## Search for a target surface energy among films that contain tungsten

We sought the crystal among 11 films that contain tungsten whose surface energy is 1.18 J/m², within 0.09 J/m². The surface energy was calculated for one candidate at a time with PET-MAD-S 1.6 in UPET.

The following table reports, for each candidate, the mean nearest-neighbour distance obtained in earlier calculations.

```
candidate     crystal structure    film  mean nearest-neighbour distance (Å)
WP(11-20)               WC type   8.0 Å                                2.402
TiWO4(010)                 Cmmm  13.9 Å                                1.940
TaWMo(010)                 Cmmm  20.3 Å                                2.718
TiW2(0001)            CdI2 type   8.2 Å                                2.588
Ti2WSi6(001)               C2/m   9.1 Å                                2.565
WMo6(110)                  C2/m   8.7 Å                                2.557
Ta2W2Mo(110)               I4mm   9.1 Å                                2.678
TiWN(11-20)                P3m1   7.5 Å                                2.029
TaWSi(010)                 Ima2   9.0 Å                                2.517
WMo2(001)                  Fmmm   6.7 Å                                2.670
AlWO4(010)               P2_1/c   9.0 Å                                1.853
```

Among films that contain tungsten, a larger mean nearest-neighbour distance mostly goes with a higher surface energy, according to earlier results. We use this to guide the search. WMo2(001) was calculated first and gave a surface energy of 3.01 J/m². The value was too high. The next candidate, TiWN(11-20), has a smaller mean nearest-neighbour distance of 2.029 Å, and it gave 3.04 J/m². TiWN(11-20) did not follow the rule of thumb, since its result lay further from the target. The mean nearest-neighbour distance is thus only a partial guide. To lower the result, the next candidate needed a smaller mean nearest-neighbour distance. AlWO4(010), with 1.853 Å, gave 1.23 J/m². It is therefore the crystal that was looked for. The search required three runs.